# Finding the pressure that gives ZrHfNbVO8 (I-4) a chosen lattice parameter c

At which pressure does the lattice parameter c of ZrHfNbVO8 (I-4) reach 10.3408 Å, within 0.0090 Å? Calculations with MACE-MPA-0 in MACE 0.3.16 answer this. Calculations are available only at 0, 1.5, 3, 4.5 and 6 GPa.

The first run, at 1.5 GPa, gives 10.4310 Å. So far the result is too high, and pressure usually shortens the lattice parameters. The search therefore continues with 3 GPa, giving 10.3830 Å. A linear estimate from the last two runs puts the target near 4.3 GPa. The closest available setting is 4.5 GPa, which gives 10.3369 Å. That lies close enough to the target of 10.3408 Å, and the search stops here.

For reference, the runs are listed below in the order they were made.

\begin{tabular}{lr}
\hline
pressure (GPa) & c (Å) \\
\hline
1.5 & 10.4310 \\
3 & 10.3830 \\
4.5 & 10.3369 \\
\hline
\end{tabular}